At which pressure does the lattice parameter a of Fe (bcc) come to 2.8109 Å, within 0.0020 Å? Calculations with PBE in Quantum ESPRESSO answer this. Keep in mind that calculations are possible at 0, 2, 4, 6 and 8 GPa only.

The search begins at 0 GPa, which gives 2.8356 Å. So far the result is too high, and it is known that pressure usually shortens the lattice parameters. The search therefore continues with 4 GPa and obtains 2.8174 Å.

From a linear estimate based on the last two runs, the target lies near 5.4 GPa. The closest setting we can use is 6 GPa, giving 2.8097 Å. Since this is within the tolerance, no further runs are needed. In total the search took three runs.